Target: a volume per atom of 10.6 Å³ ± 0.5 Å³, among 16 crystals of two elements. Each volume per atom is calculated individually with SevenNet-0 in SevenNet.

The mean atomic mass of each candidate is already known:

| candidate | structure | mean atomic mass (u) |
|---|---|---|
| CoPd3 | P6_3/mmc | 94.5 |
| Ga2O3 | Pbcn | 37.5 |
| ZrFe2 | cubic Laves | 67.6 |
| MnPd3 | Cu3Au type | 93.5 |
| TiB | Pnma | 29.3 |
| Si3Sn2 | Cm | 64.3 |
| SnO2 | Pbcn | 50.2 |
| RbAu5 | P6/mmm | 178.4 |
| Ga2O3 | R3m | 37.5 |
| GdC2 | I4/mmm | 60.4 |
| In6Ni | P4/mmm | 106.8 |
| CoCu | P2/m | 61.2 |
| GaAs | wurtzite | 72.3 |
| LiNb | CsCl type | 49.9 |
| SrSi2 | I4_1/amd | 47.9 |
| Fe3Ni2 | C2/m | 57.0 |

Previous results for crystals of two elements show mean atomic mass and volume per atom rising together in most cases, with a higher mean atomic mass usually paired with a larger volume per atom. This guides the selection.

1. The first candidate is SrSi2, with a volume per atom of 23.2 Å³.
2. Since the value is too high, we choose TiB, whose mean atomic mass is lower at 29.3 u. The result is 10.6 Å³.

This is the crystal the search was looking for.